Screening crystals that contain cobalt for a target Debye temperature

Out of 10 crystals that contain cobalt, the goal is one with a Debye temperature of 392 K, within 9 K. Candidates are calculated one after another with MACE-MPA-0 in MACE. From earlier calculations we already know the volume per atom of each candidate:

```
candidate  structure  volume per atom (Å³)
Al2CoRu         P4mm                12.660
Co3Ni           P2/m                10.884
KGa9Co2       P6/mmm                18.032
MnFeCoNi2         Pc                11.393
CrCoTeSe        P3m1                18.265
TiFeCoNi        Pmm2                12.342
ScCoPd          Imma                15.651
Ta2Co3Si4      P-3m1                14.417
FeCoNi6       P4/mmm                11.072
CoCu            Amm2                11.429
```

What helps in picking candidates is that, for crystals that contain cobalt, earlier results mostly pair a larger volume per atom with a lower Debye temperature.

First up is KGa9Co2, with a Debye temperature of 281 K.

The result is below the target, so I moved to a crystal with a smaller volume per atom, namely ScCoPd (15.651 Å³). That gives 325 K.

A straight line through the last two results puts the target at a volume per atom of about 12.025 Å³. Of the remaining candidates, TiFeCoNi comes nearest (12.342 Å³), and it gives 387 K.

TiFeCoNi meets the target with 387 K, after three runs.